Below, 12 crystals of space group P4/mmm are examined one at a time until one has a Young's modulus within 10 GPa of 164 GPa. Each Young's modulus is calculated with LDA in GPAW 26.7.0.

For each candidate, the mean nearest-neighbour distance from earlier calculations is as follows.

```
candidate	mean nearest-neighbour distance (Å)
YScN2	2.3138
VPd	2.6298
Hg2Pd	2.7367
HfTiN2	2.1722
Ba2ZrPbO6	2.2412
NiCu2Hg	2.5991
CaTaNO2	2.1313
Ca2ZrPbO6	2.1977
Sr2ZrPbO6	2.2138
ScAlN2	2.1260
VGa	2.6037
SnPb	3.3794
```

In earlier results for crystals of space group P4/mmm, the Young's modulus was mostly lower when the mean nearest-neighbour distance was larger. The next candidate is chosen with this in mind.

The search begins with Hg2Pd, and the result is 80 GPa.

The value lies below the target. The next candidate, NiCu2Hg, has a smaller mean nearest-neighbour distance of 2.5991 Å and yields 165 GPa.

So this is the crystal that was looked for, and no further candidates need to be checked.